Search over share of Sr replaced by Ca for the target Young's modulus of SrO (rock salt)

For SrO (rock salt), we vary the share of Sr replaced by Ca and calculate the Young's modulus with PET-OMAD-S in UPET until it meets 151.89 GPa, within 2.00 GPa. The available runs cover 0, 25, 50, 75 and 100 % and no other settings.

The first run, at 0 %, gives 138.38 GPa. An extreme setting gives the first value, and that value is too low. The search therefore continues on the one remaining side with 50 %, which returns 158.48 GPa. From a linear estimate on the last two points, the target lies at about 34 %. The run at the nearest setting, 25 %, gives 150.93 GPa. The result matches the target of 151.89 GPa within the tolerance, and the search stops after three runs.